The aim of this search is to find the pressure at which the maximum zone-centre phonon frequency without LO shift of CoGe (P2_13) reaches 311 cm⁻¹, within 2 cm⁻¹. The question is answered with PBE calculations in GPAW. The calculations are possible at the settings 0, 5, 10, 15 and 20 GPa and at no others.

Starting at 0 GPa, the calculation returns 287 cm⁻¹.

With the first run at an extreme setting and its value too low, all remaining choices lay on one side. Of these, 10 GPa was taken next. Its result was 312 cm⁻¹.

The value now agrees with the target of 311 cm⁻¹ within the tolerance, and the search is complete after two runs.

If the results are interpolated, the setting for exactly 311 cm⁻¹ comes out at roughly 9.60 GPa.